**Target minimum direct gap of Zn5Te2Se3 (Imm2): scan over strain along [001] under uniaxial stress**

The question was at which strain along [001] under uniaxial stress the minimum direct gap of Zn5Te2Se3 (Imm2) would come to 0.81 eV, with a tolerance of 0.01 eV. Calculations with PBEsol in GPAW 26.7.0 were used to answer it. Only the settings -1, 0, +1 and +2 % were accessible to the calculations.

A first run was made at -1 %. It gave 0.85 eV.

The opening run sat at one end of the range of settings, and its result was too high. That left settings on one side only, and the run at +1 % that followed gave 0.77 eV.

The last two runs, joined by a straight line, pointed to about 0.0 %. The next run was therefore made at 0 %, the nearest available setting, and gave 0.81 eV.

That result was close enough to 0.81 eV, so the search stopped after three runs.

The table below lists all runs described above, in the order in which they were made.

| strain (%) | minimum direct gap (eV) |
|---|---|
| -1 | 0.85 |
| 1 | 0.77 |
| 0 | 0.81 |